The task is to find, among 12 crystals that contain caesium, one whose band gap equals 3.913 eV to within 0.200 eV. Candidates are calculated one after another with revPBE, using FLEUR MaX-R8.1. The geometries were not optimised in these calculations but taken from an earlier relaxation with PBEsol.

For each candidate, the mean atomic mass is available in advance, as shown here.

| candidate | structure | mean atomic mass (u) |
|---|---|---|
| Cs2NaAlCl6 | Fm-3m | 52.85 |
| CsRbY2Cd2N4 | P222 | 67.70 |
| CsB3H3 | Fm-3m | 24.05 |
| CsTlF2 | P4/mmm | 93.82 |
| CsPbBr3 | cubic perovskite | 115.96 |
| Cs2O | R-3m | 93.94 |
| Cs2YAgCl6 | Fm-3m | 67.53 |
| CsBi2 | cubic Laves | 183.62 |
| Cs2Pt | P6_3/mmc | 153.63 |
| CsGeI2Br | P4/mmm | 107.85 |
| CsTiTlF6 | P3m1 | 55.46 |
| Cs2LiYCl6 | Fm-3m | 57.44 |

Earlier results for crystals that contain caesium show that those with a higher mean atomic mass mostly have a smaller band gap, and this guides the choice among the candidates. The search starts with Cs2NaAlCl6, which gives 4.365 eV. Since the value is too high, the next candidate should have a higher mean atomic mass. Cs2YAgCl6, with 67.53 u, gives 3.967 eV. This crystal fulfils the requirement, and no further candidates need to be examined.